To find which of 9 crystals of space group Pm that contain phosphorus has a mean nearest-neighbour distance of 2.6628 Å within 0.0200 Å, candidates are calculated singly with PBE in VASP 6.6.1. The mean atomic mass is already known for each candidate:

```
candidate,mean atomic mass (u)
GaIn5SbAs4P,91
Pb3P2N2,102
In8As3P5,81
AlInAsP,62
GaIn5Sb3AsP2,95
Al4Bi2AsP,79
Ta2NbPO10,46
Sn3P2N2,64
Ge3P2N2,44
```

Among crystals of space group Pm that contain phosphorus, a higher mean atomic mass has mostly gone with a larger mean nearest-neighbour distance in earlier results. The search uses this to pick the next candidate.

1. The search starts with GaIn5SbAs4P, which gives 2.6214 Å.
2. Too low, so the search moves to a higher mean atomic mass. GaIn5Sb3AsP2, with 95 u, gives 2.6489 Å.

This is the crystal that was looked for, and the search ends.